## Among crystals of two elements, one crystal with the wanted maximum atomic spin moment

The aim is to find, among 11 crystals of two elements, one with a maximum atomic spin moment of 2.81 μB within 0.08 μB. Candidates are calculated one at a time with TPSS in VASP. The crystal structures had been relaxed beforehand with a different method, PBEsol.

From earlier calculations, the candidates have the following values of density of states near the Fermi level.

```
candidate   structure  DOS within 0.2 eV of the Fermi level (states/eV per atom)
CoCu             Pmmn                                                      0.856
MnSi            P2_13                                                      0.528
FeCo3            Pmm2                                                      1.051
NiPd            P-3m1                                                      1.800
CoIr             R-3m                                                      1.314
NiPt             R-3m                                                      1.152
Ni3Pd            Pmmm                                                      1.476
FePd            P-3m1                                                      0.911
Fe3Pt      Cu3Au type                                                      1.056
MnAu3            Cmmm                                                      0.419
FeNi           P4/mmm                                                      0.610
```

Previous calculations on crystals of two elements show a tendency for the maximum atomic spin moment to be smaller when the density of states near the Fermi level is higher, and this informs the selection.

1. Starting with Fe3Pt, the result is 2.64 μB.
2. This is too low, so a crystal with a lower density of states near the Fermi level is taken next: FeCo3, whose density of states near the Fermi level is 1.051 states/eV per atom. It gives 2.43 μB.
3. Against the rule of thumb, FeCo3 lies further from the target. Other factors besides the density of states near the Fermi level evidently play a part, and the search goes on. Since the result is too low, FePd is chosen next for its lower density of states near the Fermi level of 0.911 states/eV per atom. The result is 2.83 μB.

With the target at 2.81 μB, this result is close enough, and the search concludes with this crystal.